## Biaxial strain in the (001) plane needed for a target density of CsBr2F (P4/mmm)

Task: set the biaxial strain in the (001) plane so that the density of CsBr2F (P4/mmm) is 3.77 g/cm³, within 0.01 g/cm³. Method: AM05. Program: SIESTA. The choice of setting is limited to 0, +1, +2 and +3 %.

The search starts at 0 %. The result is 3.84 g/cm³. Result so far: too high. From physics, stretching a crystal usually lowers its density. The search therefore continues with +2 %, which gives 3.70 g/cm³. Drawing a straight line through the last two results points to about +1.0 %. The next run is at +1 %, the nearest possible. It gives 3.77 g/cm³. This lies within the tolerance. The search is complete after three runs.

All runs described above are given below, in order.

```
strain (%)  density (g/cm³)
0                      3.84
2                      3.70
1                      3.77
```